The aim is to find the share of Be replaced by Mn at which BeSe (zinc blende) attains a mean nearest-neighbour distance of 2.338 Å (tolerance 0.009 Å). Calculations with SevenNet-l3i5 in SevenNet are used to answer this. Calculations are available only at the following settings: 0, 25, 50, 75 and 100 %.

At 75 %, the initial calculation yields 2.395 Å.

The first value lies above the target. To determine which way to proceed, a second calculation is made at 50 %, giving 2.359 Å.

A linear estimate from the last two results places the target near 35 %. At 25 %, the closest setting available, the value is 2.316 Å.

Although the target of 2.338 Å lies between the results for the neighbouring settings 25 % and 50 %, neither is within the tolerance. The closest result belongs to 50 %, namely 2.359 Å. By linear interpolation, the target would be reached at approximately 38 %.

The table below lists all runs described above, in the order in which they were carried out.

```
share replaced (%),mean nearest-neighbour distance (Å)
75,2.395
50,2.359
25,2.316
```